### A crystal with the wanted volume per atom among crystals of three elements

Which of 12 crystals of three elements reaches a volume per atom of 14.10 Å³, within 0.60 Å³? We compute candidates one by one using PBE in VASP.

The mean atomic mass is already known for every candidate:

| candidate | structure | mean atomic mass (u) |
|---|---|---|
| Mn21As2C6 | Fm-3m | 47.4 |
| NaScF4 | R-3m | 24.0 |
| LiGa2Ni | Heusler | 51.3 |
| GaInAs2 | Amm2 | 83.6 |
| Al3Ga2Ni5 | P4/mmm | 51.4 |
| Al4BP5 | Cm | 27.4 |
| HfTaMn4 | P6_3/mmc | 96.5 |
| Tm5Co2As | Amm2 | 129.7 |
| Y3Mn2Sn2 | Pbcm | 87.7 |
| ScAlAs2 | P4/mmm | 55.4 |
| Rb2TeCl6 | Fm-3m | 56.8 |
| AlB3P4 | P-43m | 22.9 |

The choice follows a trend from earlier results: in crystals of three elements, the mean atomic mass and volume per atom mostly rise together, so a higher mean atomic mass points to a larger volume per atom.

ScAlAs2 goes first, with a volume per atom of 20.02 Å³. Above target, so a lower mean atomic mass is next: Al4BP5 (27.4 u) gives 18.83 Å³. Too high. We pick AlB3P4 with a lower mean atomic mass of 22.9 u and obtain 13.94 Å³. This crystal fits 14.10 Å³, so the search closes after three runs.